Out of 8 films with (11-20) faces, I wanted one whose ionisation energy came to 3.23 eV within 0.03 eV. I ran LDA calculations in PySCF 2.15.1, one candidate after another. All structures had been relaxed with r2SCAN first, and the calculations here were done on those. I started from the band gap values that earlier calculations had produced for the candidates:

| candidate | crystal structure | film | band gap (eV) |
|---|---|---|---|
| InBiTe2(11-20) | R-3m | 4.5 Å | 0.6 |
| KInS2(11-20) | R-3m | 3.9 Å | 2.5 |
| KBiS2(11-20) | R-3m | 12.3 Å | 1.7 |
| PdTeSe(11-20) | P3m1 | 3.9 Å | 0.5 |
| In4CdSb4S(11-20) | R3m | 4.5 Å | 1.2 |
| Cd2TeSe(11-20) | P3m1 | 8.9 Å | 1.4 |
| GeTe(11-20) | R3m | 6.3 Å | 0.6 |
| Ba2TlPCl2(11-20) | P-6m2 | 4.4 Å | 0.4 |

In earlier results for films with (11-20) faces, the ionisation energy was mostly higher when the band gap was larger, which I used to pick the next candidate. The first candidate was Cd2TeSe(11-20), and its ionisation energy came out as 5.76 eV. That was too high, so I took a crystal with a smaller band gap next: Ba2TlPCl2(11-20), with a band gap of 0.4 eV. It gave 3.24 eV. The result was within the tolerance, so the search among the crystals ended here after two runs.